Here we have 12 crystals that contain bismuth, and we want the one whose minimum direct gap is 1.127 eV, give or take 0.200 eV. The minimum direct gap of each candidate gets calculated with PBE0 in VASP, one after the other. These calculations start from structures relaxed earlier with another method, namely PBE.

The table gives the mean atomic mass for all the candidates, known beforehand.

```
candidate     structure  mean atomic mass (u)
LiZrTiBiO6           Cm                  45.1
BiSb                R3m                 165.4
Y4NbBi2SbO14       C2/m                  55.1
K2CuBiBr6         Fm-3m                  83.0
La2AlBiO6           R-3                  61.0
NaBiBr2F2          P4mm                  71.6
K5Sr2Bi3         I4/mmm                  99.8
KZrTiBiO6            Cm                  48.3
NaBiS2             R-3m                  74.0
KNaBi2O6             R3                  57.6
Cu2BiSbS4        P2_1/m                  73.3
CsBiTeSe           Pmm2                 137.1
```

Going by earlier results for crystals that contain bismuth, those whose mean atomic mass is higher mostly have a minimum direct gap that is smaller. That steers the next pick.

Our first calculation is for Cu2BiSbS4, which comes to 2.222 eV. The result exceeds the target, and the search turns to a higher mean atomic mass. The choice is K5Sr2Bi3, at 99.8 u, which yields 1.025 eV. This is the crystal that meets 1.127 eV, and we stop.